The search covers 13 crystals that contain potassium, of which one with a mean nearest-neighbour distance of 3.19 Å, to within 0.05 Å, is required. Each candidate is calculated individually with PBE in VASP 6.6.1. For each candidate, the mean atomic mass is already available and is listed below.

\begin{tabular}{lrr}
\hline
candidate & structure & mean atomic mass (u) \\
\hline
KNa3F4 & Pm-3m & 23.0 \\
KNaCu2Mo2N4 & P-42m & 43.7 \\
K4SeS4 & P-43m & 40.4 \\
KNaP2O6 & R3 & 22.0 \\
KSb2 & C2/m & 94.2 \\
CsKNa2Au4 & Pmmm & 125.7 \\
KTlI2 & P4/mmm & 124.3 \\
KYF4 & R-3m & 34.0 \\
Cs2KScH6 & Fm-3m & 35.6 \\
CsK3Cl4 & R-3m & 49.0 \\
KNaCl2 & P-3m1 & 33.2 \\
KSrVO4 & Pnma & 34.5 \\
Cs2KGaF6 & Fm-3m & 48.9 \\
\hline
\end{tabular}

Previous results for crystals that contain potassium indicate that the mean nearest-neighbour distance is mostly larger where the mean atomic mass is higher. This relation informs the selection.

1. The first candidate is KNaP2O6, for which the mean nearest-neighbour distance comes out as 1.85 Å.
2. Being too low, this value points to a crystal with a higher mean atomic mass. KSb2, with 94.2 u, is calculated next and gives 3.14 Å.

This crystal thus satisfies the criterion, and the search ends here.